This part of the report searches for the thickness of a film with (001) faces that gives MoSi2 (I4/mmm) a mean nearest-neighbour distance of 2.561 Å, within 0.004 Å, based on calculations with PBEsol in GPAW. Only the settings 3.9, 7.8, 11.7 and 15.6 Å were available for the runs.

The first run, at 7.8 Å, gives 2.524 Å.

As the value so far is too low and one run gives no direction, a second calculation at 11.7 Å was carried out, with the result 2.544 Å.

Since the last change moved the value the right way but not far enough, I went further to 15.6 Å, where the result is 2.559 Å.

Since this result lies within the tolerance, the search was complete after three runs.

Every run described in this section appears in the table below, ordered from first to last.

```
thickness (Å)	mean nearest-neighbour distance (Å)
7.8	2.524
11.7	2.544
15.6	2.559
```